## Share of V replaced by Nb as a handle on the volume per atom of TaVN2 (P-6)

For TaVN2 (P-6), the task is to tune the share of V replaced by Nb until the volume per atom is 10.74 Å³ to within 0.04 Å³. The calculations were done with MACE-MPA-0 in MACE. Runs are limited to 0, 33.3, 66.7 and 100 %, and no other settings are available.

At 66.7 %, the first calculation comes out at 11.08 Å³. The value is above the target, but a single run doesn't show the direction. A second run at 100 % gives 11.31 Å³. That moved the wrong way, so the next run is on the other side, at 33.3 %. It gives 10.74 Å³. That's within the tolerance, so the search is done.

For reference, this table lists every run from above in the order they were done.

| share replaced (%) | volume per atom (Å³) |
|---|---|
| 66.7 | 11.08 |
| 100 | 11.31 |
| 33.3 | 10.74 |